I want the biaxial strain in the (001) plane at which the in-plane stress of La2Sb (I4/mmm) reaches −0.9 GPa, within 0.2 GPa. I calculate it with PBE in VASP. Only -2, -1, +1 and +2 % can be computed, so I stay with those.

The first run, at +2 %, gives 1.6 GPa.

So far the result is too high. I know that more stretching needs more tensile stress. That points to +1 %, and there I got 0.9 GPa.

A linear estimate gives about −1.6 %. I take −2 %, the nearest setting, and get −2.0 GPa.

A straight line through the last two runs reaches the target at about −0.9 %. The nearest setting available is −1 %, which gives −1.0 GPa.

That is within the tolerance, so I stop here.